The search covers 12 films that contain gallium, looking for a surface energy of 0.7 J/m² give or take 0.1 J/m². Each candidate is calculated in turn, with MACE-MPA-0 in MACE.

The table lists the mean nearest-neighbour distance for each candidate, taken from earlier calculations.

```
candidate         crystal structure    film  mean nearest-neighbour distance (Å)
Ga2O3(11-20)                    R-3   5.1 Å                                 1.85
ScGaN2(11-20)                  R-3m   4.7 Å                                 2.08
Ga5Sb4As(100)                  Imm2   8.7 Å                                 2.59
Ga2In3As5(11-20)                R3m   6.3 Å                                 2.54
Al5GaN6(10-10)                 P31m   4.7 Å                                 1.84
SrLaGaO4(100)                  I4mm   5.8 Å                                 2.09
GaNi3(111)               Cu3Au type   8.1 Å                                 2.52
Sc2GaN3(001)                 I4/mmm  19.7 Å                                 2.10
AlGa4P5(11-20)                  R3m   7.6 Å                                 2.34
GaInO3(001)                    C2/m  11.9 Å                                 1.92
GaSe(10-10)               NiAs type   9.9 Å                                 2.72
Sc2GaInO6(10-10)              P-3m1   5.8 Å                                 2.01
```

In earlier results for films that contain gallium, the surface energy was mostly lower where the mean nearest-neighbour distance was larger. This rule, limited to films that contain gallium, informs the selection.

For GaSe(10-10), the first candidate, the surface energy is 0.2 J/m². Since the value is too low, Ga2In3As5(11-20) is chosen for its smaller mean nearest-neighbour distance of 2.54 Å. Its result is 0.5 J/m². Joining the last two points with a straight line gives a mean nearest-neighbour distance near 2.42 Å. AlGa4P5(11-20), with 2.34 Å, is nearest among the rest and gives 0.7 J/m². Having found the crystal that meets the target, the search stops after three runs.